We want the mean nearest-neighbour distance of Sr2TaBiO6 (Amm2) to come to 2.0826 Å, give or take 0.0004 Å, and we look for the biaxial strain in the (010) plane that does this. Each run is a PBEsol calculation in VASP. Keep in mind that runs are possible only at -2, -1, 0, +1 and +2 %.

The first run, at -2 %, gives 2.0889 Å.

With the first run at one end of the range giving too high a value, the search can only continue toward the other end. The next step is -1 %, which yields 2.0867 Å.

From the last two runs, a straight line suggests +0.9 %. We take the nearest available setting, +1 %, and obtain 2.0827 Å.

That is within the tolerance, and the search ends here.